For AlAs (zinc blende), the shear strain between [001] and [110] required to bring the band gap to 1.26 eV, within 0.01 eV, was established by a series of PBE calculations with VASP. Runs can be performed only at the settings 0, +1.5, +3 and +4.5 %, and no intermediate values are accessible.

A value of 1.50 eV resulted from the initial run at 0 %. The first run sat at the edge of the available settings and exceeded the target. The search therefore moved inward to +1.5 %, where the result was 1.43 eV.

Linear estimation from the last two runs gives approximately +5.1 %. The calculation was therefore performed at +4.5 %, the nearest setting available, and gave 1.26 eV. The deviation from the target of 1.26 eV is smaller than the tolerance, and the search was stopped at this point.